At which pressure does the volume per atom of TaVS5 (I4mm) come to 30.1 Å³, within 0.1 Å³? PET-OMat-S calculations in UPET were used to find out. The available runs covered 0, 1, 2, 3 and 4 GPa, and nothing in between or beyond.

The starting point was 2 GPa. The result was 30.8 Å³. Because pressure lowers the volume per atom, and because the value so far was too high, the search continued with 3 GPa. This run gave 30.1 Å³. The tolerance was met, and the search ended here.